Among 10 films that contain phosphorus, we calculate the net spin moment per atom of one candidate at a time with PBE in VASP 6.6.1, looking for one within 0.1 μB of 0.8 μB. Earlier calculations already give the mean nearest-neighbour distance of each candidate, as listed below.

```
candidate       crystal structure                    film  mean nearest-neighbour distance (Å)
BaFe2P2O8(100)                P-1                   8.1 Å                                1.713
Mn3Bi2P(10-10)                  –  11 Å, P at the surface                                2.715
CaFe2AsP(101)                   –  7 Å, As at the surface                                2.357
Fe3Sb4P2(010)                   –  10 Å, P at the surface                                2.362
VMnP(100)                  P4/nmm                   3.5 Å                                2.386
MnRuP2(010)                Pmc2_1                  18.3 Å                                2.260
BaMn2P2(101)               I4/mmm                   3.6 Å                                2.430
Fe5B3P2(001)                    –   7 Å, P at the surface                                2.027
CrP(001)                     Pnma                   5.9 Å                                2.293
Fe2Sb3P(010)                    –  13 Å, P at the surface                                2.409
```

Among films that contain phosphorus, a larger mean nearest-neighbour distance has mostly gone together with a larger net spin moment per atom in earlier results. That helps decide which candidate to try.

The search begins with Fe2Sb3P(010), giving 0.2 μB. Since the value falls short, we look for a larger mean nearest-neighbour distance and choose Mn3Bi2P(10-10), with 2.715 Å. Its result is 1.8 μB. Drawing a straight line through the last two points suggests a mean nearest-neighbour distance of roughly 2.524 Å. The nearest remaining candidate is BaMn2P2(101) (2.430 Å), which gives 1.2 μB. The trail ends here without a match. The pattern in the data points to a mean nearest-neighbour distance somewhere between 2.409 Å and 2.430 Å, but no candidate that is still untested lies in that range. Of the crystals we did try, BaMn2P2(101) came nearest, with 1.2 μB.